Using VASP with rev-vdW-DF2, candidates from 11 sheets that contain sulfur are calculated one by one until the density of states near the Fermi level matches 0.325 states/eV per atom within 0.010 states/eV per atom. For each candidate, the mean nearest-neighbour distance was obtained in earlier calculations. The values are collected here.

```
candidate,form,mean nearest-neighbour distance (Å)
ZrPtTe2S2,single layer,2.55
HfPtTe2S2,2 layers,2.54
VSnSe2S2,single layer,2.45
TiSeS,single layer,2.46
MnGa2S4,2 layers,2.32
VWS4,single layer,2.37
NiPtS2,single layer,2.25
ReWMo2S8,2 layers,2.41
HfTeS,single layer,2.64
CoMoSe2S2,single layer,2.34
Nb2CS2,single layer,2.34
```

The choice is guided by earlier results for sheets that contain sulfur, where a lower density of states near the Fermi level is mostly found together with a larger mean nearest-neighbour distance.

The search begins with VSnSe2S2, whose density of states near the Fermi level is 0.457 states/eV per atom.

With the value above the target, ZrPtTe2S2 is chosen for its larger mean nearest-neighbour distance of 2.55 Å. It yields 0.331 states/eV per atom.

Here the search ends, since this is the crystal we wanted.